The question is at which biaxial strain in the (10-10) plane the density of Ta2Co9W (R3m) reaches 12.683 g/cm³, within 0.010 g/cm³. Calculations with r2SCAN in VASP answer it. Calculations are available only at 0, +0.5, +1 and +1.5 %, so the answer must be chosen from these settings.

A first calculation at +1 % yields 12.766 g/cm³.

Because stretching a crystal usually lowers its density, a value that is too high calls for a move to +1.5 %. That setting gives 12.684 g/cm³. This meets the target of 12.683 g/cm³ within the tolerance, and no further runs are needed.